Strain along [0001] under uniaxial stress as a control on the band gap of Sc2GaInO6 (R3)

For Sc2GaInO6 (R3), the question is which strain along [0001] under uniaxial stress yields a band gap of 3.421 eV within 0.007 eV. Calculations with revPBE, carried out in VASP, provide the answer. The structures used here had previously been relaxed with PBEsol. It should be kept in mind that the calculations were restricted to -3, -2, -1 and 0 %.

The search opens with a run at 0 %, which gives 3.463 eV. With the extreme setting already giving too high a value, the search can only proceed in one direction. The next run therefore uses -2 %, and the value it gives is 3.404 eV. From a linear estimate based on the last two runs, the target should lie near -1.4 %. A run at the nearest available setting, -1 %, gives 3.439 eV. Between the adjacent settings -2 % and -1 %, the results enclose the target of 3.421 eV, but each lies outside the tolerance, so no setting qualifies. The closest result, 3.404 eV, comes from -2 %. A linear estimate puts the crossing at about -1.5 %.